Finding the pressure that gives GeO2 (rutile) its wanted volume per atom

Which pressure gives GeO2 (rutile) a volume per atom of 9.251 Å³, within 0.010 Å³, is the question here, and calculations with r2SCAN+rVV10 in VASP settle it. We restrict the runs to 0, 2, 4 and 8 GPa, and no intermediate settings are computed.

Starting at 0 GPa, we find 9.283 Å³. The search now has a value that is too high. Because pressure lowers the volume per atom, it turns to 2 GPa, and this run produces 9.212 Å³. Neither 0 GPa nor 2 GPa brings the result within the tolerance, although the target of 9.251 Å³ lies between their values. The search therefore reports 0 GPa as the closest, with 9.283 Å³, and estimates from a straight line between the two that the target lies at about 0.9 GPa.